Calculations with PET-MAD-S 1.6+D3(BJ) in UPET are used to find a biaxial strain in the (0001) plane for MoSeS (P6_3mc). At that setting, the density should equal 5.99 g/cm³ within 0.01 g/cm³. Runs are possible at 0, +0.75, +1.5 and +2.25 %, and at no other setting.

The search starts at +0.75 %, which gives 5.92 g/cm³. So far the result is too low. It is known that stretching a crystal usually lowers its density. The search therefore moves to 0 %. The value there is 5.99 g/cm³. That value falls within the tolerance, and the search stops here.